From 13 films that contain germanium, a crystal with a minimum direct gap of 1.06 eV, within 0.10 eV, is to be found. Candidates are calculated singly with r2SCAN in the unnamed code. The mean nearest-neighbour distance of each candidate is known from earlier calculations and is listed below.

\begin{tabular}{lrrr}
\hline
candidate & crystal structure & film & mean nearest-neighbour distance (Å) \\
\hline
ThGeO4(110) & I4\_1/amd & 12.8 Å & 1.85 \\
HgGeS(11-20) & P3m1 & 10.7 Å & 2.52 \\
Ag2GeO3(100) & Pmmn & 6.1 Å & 1.88 \\
CaMgGe(110) & half-Heusler & 4.8 Å & 2.78 \\
Cu2GeTeS2(100) & Imm2 & 7.8 Å & 2.28 \\
MgAg2GeTe4(100) & I-42m & 15.8 Å & 2.66 \\
GeO2(110) & rutile & 15.6 Å & 1.85 \\
Sc2GeTe3Se(010) & Imm2 & 14.5 Å & 2.71 \\
ZnGeO3(100) & Pnma & 10.1 Å & 1.87 \\
SnGeSiC(11-20) & R3m & 3.8 Å & 2.00 \\
Mg4SiGe(101) & P4/mmm & 3.6 Å & 2.70 \\
Ag2HgGeSe4(100) & I-42m & 11.8 Å & 2.45 \\
MgGeO3(10-11) & R-3 & 16.4 Å & 1.87 \\
\hline
\end{tabular}

In choosing among the candidates, use is made of the observation that, for films that contain germanium, a larger mean nearest-neighbour distance mostly goes with a smaller minimum direct gap. First, ZnGeO3(100) is calculated. Its minimum direct gap is 2.22 eV. The result is too high. Ag2HgGeSe4(100), whose mean nearest-neighbour distance is larger at 2.45 Å, follows and gives 1.13 eV. This matches 1.06 eV within the tolerance, so the search is concluded with this crystal.